### Tuning the volume per atom of GeSn (Imm2) by share of Ge replaced by Si

At which share of Ge replaced by Si the volume per atom of GeSn (Imm2) reaches 29.715 Å³, within 0.100 Å³, is determined below by a series of PBE calculations in CP2K. The available runs are restricted to the settings 0, 25, 50, 75 and 100 %.

A first calculation at 75 % gives 28.608 Å³. As the value is too low and its dependence on the setting is not yet known, the next run is placed at 100 %. It gives 28.049 Å³. Drawing a straight line through the two most recent results gives about 25 % for the target. The run at 25 %, the nearest available setting, gives 29.690 Å³. This meets the target within the tolerance, and the search is concluded.